The task is to find the pressure at which LiNbO3 (R3c) has a maximum zone-centre phonon frequency without LO shift of 859.55 cm⁻¹, to within 1.00 cm⁻¹. Calculations with PBE, run in SIESTA, are used for this. Runs can be carried out at 0, 1.5, 3 and 6 GPa, and at no other setting.

Starting at 0 GPa, the calculation gives 854.98 cm⁻¹.

An extreme setting was used first, and the value it produced is below the target. Because no setting lies further out, the search proceeds inward to 1.5 GPa, which gives 859.77 cm⁻¹.

This meets the target of 859.55 cm⁻¹ within the tolerance. The search is complete.